# Selection of a crystal by defect formation energy from aluminium vacancies

The aim was to find which of 12 aluminium vacancies had a defect formation energy of 2.84 eV, within 0.50 eV. The defect formation energy was calculated for one candidate at a time with r2SCAN+D3(BJ)-ATM in the unnamed code. The table below records the outward shift of the neighbours of each candidate, taken from earlier calculations.

| candidate | crystal structure | defect | mean outward shift of neighbours (Å) |
|---|---|---|---|
| AlP | wurtzite | Al vacancy, cell of 47 atoms | 0.0 |
| YAl2 | cubic Laves | Al vacancy, cell of 47 atoms | 0.0 |
| Al3Ga2InN6 | Pm | Al vacancy (site 2 of 3), cell of 23 atoms | 0.2 |
| Al2O3 | C2/m | Al vacancy (6-fold site), cell of 29 atoms | 0.2 |
| Al8Mo3 | C2/m | Al vacancy (site 1 of 4), cell of 32 atoms | -0.1 |
| ZrAl3 | I4/mmm | Al vacancy (site 3 of 3), cell of 39 atoms | 0.0 |
| AlCu3 | Fm-3m | Al vacancy, cell of 31 atoms | -0.1 |
| Al2Ga2SnO8 | C2/m | Al vacancy, cell of 38 atoms | 0.1 |
| Al2In2AsP3 | Amm2 | Al vacancy (next to 2 As and 2 P), cell of 31 atoms | -0.1 |
| ScAlN2 | C2/m | Al vacancy (site 2 of 2), cell of 23 atoms | 0.2 |
| AlInO3 | R3c | Al vacancy, cell of 39 atoms | 0.2 |
| ScAl3O6 | R3 | Al vacancy (site 2 of 3), cell of 39 atoms | 0.2 |

The search drew on earlier results for aluminium vacancies, in which a larger outward shift of the neighbours mostly coincided with a higher defect formation energy.

1. For the Al vacancy in Al3Ga2InN6, the first candidate, the result was 8.99 eV.
2. Above target, so the search moved to a smaller outward shift of the neighbours: the Al vacancy in AlP (0.0 Å) gave 4.05 eV.
3. Too high. A smaller outward shift of the neighbours was sought, and the Al vacancy in Al8Mo3, at -0.1 Å, gave 2.73 eV.

The match was found here, after three runs.